# Tuning the shortest interatomic distance of BeS (zinc blende) by pressure

Using the unnamed code with r2SCAN, I looked for the pressure at which the shortest interatomic distance of BeS (zinc blende) came to 2.084 Å, allowing a deviation of 0.006 Å. The calculations could only be run at -2, -1, 0, 1.8, 4.2, 9, 18, 30, 45 and 60 GPa.

Starting at 0 GPa, I got 2.108 Å. Since pressure usually brings the atoms closer together and the current value was too high, the next run went to 30 GPa. That run gave 1.966 Å. A straight line through the last two runs reached the target at about 5.1 GPa. The nearest available setting was 4.2 GPa, which gave 2.080 Å. That was within the tolerance of the target, so the search stopped there.